Sought: which of 12 crystals that contain tungsten has a density of 6.5 g/cm³, within 0.4 g/cm³. The density is calculated with PBE in the unnamed code, one candidate at a time.

For guidance, the already known mean atomic mass of every candidate is tabulated below.

| candidate | structure | mean atomic mass (u) |
|---|---|---|
| Ti2WSi4 | I4/mmm | 56.0 |
| HfW3Si | Cmmm | 151.6 |
| WSi2 | CdI2 type | 80.0 |
| WSi2C3 | P4mm | 46.0 |
| Ta2W | Fmmm | 181.9 |
| WO3 | P6/mmm | 58.0 |
| W2Mo | Ccce | 154.5 |
| W2Si3 | Cmmm | 90.4 |
| W2S | R3m | 133.2 |
| W2Ge3 | P4/mmm | 117.1 |
| W7Si | Im-3m | 164.4 |
| NbW2 | rutile | 153.5 |

Previous results for crystals that contain tungsten indicate that a higher mean atomic mass mostly comes with a higher density. Candidates were chosen with this in mind.

The first candidate is W2S, with a density of 14.7 g/cm³. Above target, so the next candidate has a lower mean atomic mass: WSi2C3 at 46.0 u, giving 5.0 g/cm³. The last two results, joined by a straight line, point to a mean atomic mass of about 59.5 u. Nearest among those left is WO3 (58.0 u), which gives 6.3 g/cm³. This crystal meets the target. The search was completed in three runs.